## Crystals that contain oxygen: selection by density

Candidates are drawn from 10 crystals that contain oxygen, and for each in turn the density is calculated with PET-OMat-S+D3(BJ) in UPET. The aim is a value of 5.899 g/cm³, within 0.100 g/cm³.

The known mean atomic masses of the candidates are as follows.

| candidate | structure | mean atomic mass (u) |
|---|---|---|
| TaSbO5 | I4mm | 54.7 |
| Li2TaNbO6 | R-3 | 38.4 |
| MgSe2O5 | C2/c | 32.8 |
| ZnCdO2 | P3m1 | 52.4 |
| K2Li3GaO4 | P2_1/c | 23.3 |
| Ca2As2O7 | C2/m | 31.1 |
| Mg2GeO4 | spinel | 26.5 |
| Sr2TaGaO6 | I4/m | 52.2 |
| Ca2TiSnO6 | I4/m | 34.3 |
| CsP2H5O8 | P-1 | 20.5 |

Earlier results for crystals that contain oxygen show that those with a higher mean atomic mass mostly have a higher density. This guides the choice of candidate.

The first candidate is Sr2TaGaO6, with a density of 6.971 g/cm³. The result exceeds the target. The next candidate is therefore Li2TaNbO6, whose mean atomic mass is lower at 38.4 u, and it yields 5.952 g/cm³. This crystal meets the target within the tolerance and is the one sought, found after two runs.